The band gap of Si (diamond) should come to 0.623 eV, within 0.006 eV. The question is which pressure achieves this, and r2SCAN+rVV10 calculations in VASP settle it. Runs were possible at a fixed set of values, namely 0, 2, 4, 6 and 8 GPa.

The search begins at 8 GPa, which gives 0.611 eV. The first result, from an end of the range, was too low. All remaining settings lie on one side of it. The next choice is 4 GPa. That run returns 0.673 eV. Between 4 GPa and 8 GPa, the value crosses the target. The next step is 6 GPa, within that interval. It returns 0.641 eV. Here the search comes up empty. The target of 0.623 eV falls between the results of the neighbouring settings 6 GPa and 8 GPa. Neither one is close enough. 8 GPa comes nearest, with 0.611 eV. Interpolating in a straight line suggests the target would be reached at about 7.2 GPa.